## Finding the pressure that gives NaScHf2O6 (Pmm2) a target band gap

At which pressure does the band gap of NaScHf2O6 (Pmm2) come to 2.937 eV, within 0.007 eV? Calculations with PBEsol in GPAW 26.7.0 answer the question. For this question, the data set offers runs at 0, 1.5, 3 and 4.5 GPa and nowhere else.

Starting at 1.5 GPa, the calculation gives 2.987 eV.
Since the value is too high and one run gives no direction, the next run goes to 0 GPa. It returns 2.939 eV.
The target, 2.937 eV, is reached within the tolerance, and the search stops.